# Finding the pressure at which SiGe (Pmma) attains a target volume per atom

This section determines the pressure at which SiGe (Pmma) has a volume per atom of 20.619 Å³, to within 0.060 Å³, using Tersoff calculations in LAMMPS 22 Jul 2025. Only a fixed set of settings could be run, namely 0, 1.5, 3 and 6 GPa.

My first calculation was made at 0 GPa and gave 21.275 Å³.

The last result was too high, and because pressure lowers the volume per atom, the following run used 3 GPa. It returned 20.596 Å³.

With this value inside the tolerance, I ended the search, having made two runs.

Between the runs, the value of 20.619 Å³ would be met exactly at roughly 2.90 GPa.